Using GFN1-xTB in tblite, we vary the biaxial strain in the (11-20) plane for SiGe5 (P3m1) until its density comes to 4.429 g/cm³, within 0.007 g/cm³. Only the settings 0, +0.75, +1.5 and +2.25 % are available for runs.

The first run, at 0 %, gives 4.521 g/cm³.
The value so far is too high. Since stretching a crystal usually lowers its density, the next run uses +0.75 %, which gives 4.477 g/cm³.
A straight line through the two latest results hits the target at about +1.57 %. The closest setting is +1.5 %, with a result of 4.433 g/cm³.
This is within the tolerance, so the search ends here.